Among 8 crystals that contain niobium, I search for a density of states near the Fermi level of 0.468 states/eV per atom within 0.020 states/eV per atom, using LDA in ABINIT for one candidate after another. I used structures that had been relaxed beforehand with PBEsol. The mean atomic mass of each candidate is already known and is listed below.

| candidate | structure | mean atomic mass (u) |
|---|---|---|
| TaNbRuW | F-43m | 139.69 |
| Ta3Nb3Al2 | R32 | 109.44 |
| TaNbC2 | P-3m1 | 74.47 |
| NbMoCN | P3m1 | 53.72 |
| TaNb2W | Heusler | 137.65 |
| NbP | rock salt | 61.94 |
| NbN | rock salt | 53.46 |
| NbAs | rock salt | 83.91 |

Earlier results for crystals that contain niobium show that those with a higher mean atomic mass mostly have a higher density of states near the Fermi level. I used this to choose among the candidates. My first calculation is for TaNbRuW and gives 0.520 states/eV per atom. Since the value is above the target, I choose TaNb2W, whose mean atomic mass is lower at 137.65 u. Its result is 1.020 states/eV per atom. Contrary to the rule of thumb, TaNb2W took the value further from the target. The mean atomic mass clearly does not decide everything, and I go on. Since the value is above the target, I choose NbAs, whose mean atomic mass is lower at 83.91 u. Its result is 0.882 states/eV per atom. The result is too high. I move to a lower mean atomic mass and try NbN (53.46 u), which gives 0.481 states/eV per atom. With this result, the search is complete. This is the crystal I was after.